# Band gap across crystals that contain zinc

Which of 11 crystals that contain zinc has a band gap of 0.847 eV, within 0.100 eV? Candidates are calculated one at a time with PBE in FLEUR MaX-R8.1. For the structures, a prior PBEsol relaxation was used. The mean atomic mass of each candidate is already known and is listed below.

| candidate | structure | mean atomic mass (u) |
|---|---|---|
| MgZrZnRu | F-43m | 70.5 |
| Sr2Zn3As2O2 | I4/mmm | 61.5 |
| ZrTiZn2O6 | R3 | 36.6 |
| MgZnGeO3 | P3m1 | 35.1 |
| SrZn2Sb2 | P-3m1 | 92.4 |
| ScZnGaO4 | Imma | 34.9 |
| ZnCoO2 | R-3m | 39.1 |
| Li4ZnAg2Ge | R3m | 47.7 |
| Zn2SeS | P-4m2 | 60.4 |
| Zn3Cd2Se2S3 | R3m | 67.5 |
| ZnGa4CdO8 | F-43m | 41.8 |

Among crystals that contain zinc, a higher mean atomic mass has mostly gone with a smaller band gap in earlier results, so the choice is made with that in mind.

1. For ScZnGaO4, the first candidate, the calculated band gap is 2.765 eV.
2. With the value too high, Zn3Cd2Se2S3 comes next for its higher mean atomic mass of 67.5 u, and it gives 0.873 eV.

Zn3Cd2Se2S3 meets the target with 0.873 eV, after two runs.